## P (Cmce): finding the right biaxial strain in the (010) plane for a target volume per atom

So for P (Cmce), we're looking for the biaxial strain in the (010) plane where the volume per atom comes out at 17.973 Å³, within 0.040 Å³. The runs are PBE+D4, done in CP2K. Runs are possible at 0, +0.8, +1.6 and +2.4 %. That's the full list.

At 0 %, the result is 17.667 Å³. That's our starting point. So far the value is too low. We know that stretching a crystal usually gives it more volume. So the next setting is +1.6 %. It gives 18.228 Å³. A linear estimate from the last two runs says about +0.87 %. Closest available is +0.8 %. It gives 17.951 Å³. That is close enough to 17.973 Å³. The search is done after three runs.

Here is the full list of runs, in the order they were done.

```
strain (%)	volume per atom (Å³)
0	17.667
1.6	18.228
0.8	17.951
```